At which biaxial strain in the (100) plane does the in-plane stress of TaNbCN (P4/mmm) reach -5.909 GPa, within 1.000 GPa? Calculations with BLYP in VASP answer this. Values are available at -2.4, -1.2, +1.2 and +2.4 %. Other settings have no entries.

First run: at +1.2 %, 6.162 GPa. The last value was too high. It is known that more stretching needs more tensile stress. The next run therefore uses -1.2 %, and the result is -6.495 GPa.

The target is met within the tolerance. The search ends after two runs. The runs can be interpolated. This puts exactly -5.909 GPa at about -1.09 %.